**Looking through crystals of space group I-4m2 for a crystal of the right shear modulus**

The question is which of 13 crystals of space group I-4m2 has a shear modulus of 62.74 GPa, within 2.00 GPa. The shear modulus is calculated for one candidate at a time with PET-OMat-S in UPET 0.3.1. The table below lists the mean nearest-neighbour distance of each candidate, as known from earlier calculations.

| candidate | mean nearest-neighbour distance (Å) |
|---|---|
| Be4CdSe3S2 | 2.234 |
| CoNi2Cu | 2.484 |
| In2AgAsSe2 | 2.667 |
| Lu2VAsO8 | 1.816 |
| Hg5Te2S3 | 2.694 |
| SrNiCuAs2 | 2.601 |
| NbSi2C3 | 1.940 |
| Ge4Sn | 2.565 |
| CaMnFeP2 | 2.384 |
| Ge2Pb3C | 2.589 |
| TiSi2C3 | 1.928 |
| Zn5Te2S3 | 2.469 |
| Cd5Te2S3 | 2.670 |

Earlier results for crystals of space group I-4m2 suggest that a larger mean nearest-neighbour distance usually goes with a lower shear modulus, and we use that to guide the choice.

1. First up is Hg5Te2S3, and its shear modulus is 14.33 GPa.
2. This is too low. Going to a smaller mean nearest-neighbour distance leads to NbSi2C3, at 1.940 Å, which gives 63.26 GPa.

That is within tolerance, so this crystal is the answer to the search.